Selection of a crystal by volume per atom from crystals of space group C2/m

Which of 11 crystals of space group C2/m has a volume per atom of 15.1 Å³, within 0.9 Å³? We calculated the volume per atom with PBEsol in VASP, one candidate at a time. The following table gives the known mean atomic mass of each candidate.

| candidate | mean atomic mass (u) |
|---|---|
| Al4Ag3 | 61.6 |
| HgPb4Te5 | 166.7 |
| Mg4ZrHfO8 | 35.4 |
| Mn3Fe4Ni | 55.9 |
| Cu2AgSn2 | 94.5 |
| Hg2Pb3S5 | 118.3 |
| Zr6P5C | 59.5 |
| K2LaAlTe4 | 94.3 |
| Sc2AlGaInN5 | 37.1 |
| Rb4PdPtC4 | 69.1 |
| Zn6Se5S | 68.3 |

Among crystals of space group C2/m, a higher mean atomic mass has mostly been found together with a larger volume per atom in earlier results, and the selection of candidates was guided accordingly. The first candidate, Sc2AlGaInN5, gives a volume per atom of 10.5 Å³. Since the result is too low, Zr6P5C, whose mean atomic mass is higher at 59.5 u, was calculated next, giving 17.2 Å³. Fitting a straight line to the last two points, the target corresponds to a mean atomic mass near 52.5 u. Mn3Fe4Ni, at 55.9 u, is the nearest candidate left and yields 10.8 Å³. With the target set at 15.1 Å³, the search did not yield a matching crystal. The rule applied throughout, together with the results obtained, constrains the mean atomic mass of the wanted crystal to lie between 55.9 u and 59.5 u. None of the candidates not yet examined falls in this window, and the best approximation remains Zr6P5C, with 17.2 Å³.